In this exercise we ask at which strain along [1-100] under uniaxial stress the density of W4Te3Se5 (P3m1) reaches 9.87 g/cm³, within 0.01 g/cm³. We answer it with PBE+D3(BJ) calculations in VASP. Keep in mind that results can be obtained for -1.5, -1, -0.5 and 0 % only, so those are the settings we can check.

At 0 %, the first calculation gives 9.77 g/cm³. So far the result is too low. Here it helps that stretching a crystal usually lowers its density. Following that, we move to −1 %, which gives 9.83 g/cm³. Using a linear estimate through the last two points gives about −1.67 %. The nearest setting is −1.5 %, and there the value is 9.87 g/cm³. We are within the tolerance now, and the search stops.